There are 15 crystals that contain indium. We need one with a band gap of 0.8 eV within 0.1 eV. Each candidate is run separately with HSE06 in the unnamed code. Before these calculations, the structures were relaxed with PBE.

The search starts from the known mean atomic mass of each crystal, listed here.

| candidate | structure | mean atomic mass (u) |
|---|---|---|
| Sc3In2N5 | R-3m | 43.5 |
| InHO | Fddd | 43.9 |
| ScAlIn2N4 | P2/m | 44.7 |
| Sc3In2N5 | C2/m | 43.5 |
| TiIn3O6 | R3 | 48.8 |
| InGeBiSe4 | I-4m2 | 101.8 |
| Zn4GaInO7 | P6_3/mmc | 42.9 |
| Al5InN6 | P31m | 27.8 |
| In2AsO5 | P-1 | 48.1 |
| Ga3In2Sb5 | C2 | 104.8 |
| GaIn4As2P3 | I-4m2 | 77.2 |
| GaInAs2 | R3m | 83.6 |
| InAs | zinc blende | 94.9 |
| Y2Sc2AlIn3N8 | P2 | 47.0 |
| LiInTeSe | P3m1 | 82.1 |

The choice follows a trend seen in earlier results. For crystals that contain indium, those with a higher mean atomic mass mostly have a smaller band gap.

Start: InAs, with a band gap of 0.2 eV. Too low. Next is a crystal with a lower mean atomic mass: GaInAs2, at 83.6 u. It gives 0.2 eV. Too low, so we look for a lower mean atomic mass. GaIn4As2P3 has 77.2 u. It gives 0.8 eV. That matches the target of 0.8 eV. This is the crystal sought.